**Adjusting biaxial strain in the (0001) plane to reach a set volume per atom for FeB2N3 (R32)**

At which biaxial strain in the (0001) plane does the volume per atom of FeB2N3 (R32) reach 8.73 Å³, within 0.01 Å³? This is answered with rev-vdW-DF2 calculations in VASP 6.6.1. The accessible settings are limited to -2.4, -1.6, -0.8 and 0 %, and no intermediate values can be run.

At 0 %, the first run gives 8.98 Å³.

So far the result is too high, and stretching a crystal usually gives it more volume. This points to -1.6 % as the next setting, which yields 8.81 Å³.

The last two runs, joined by a straight line, put the target near -2.35 %. -2.4 % is the closest available setting and gives 8.72 Å³.

That result lies within the tolerance, so the search stops here after three runs.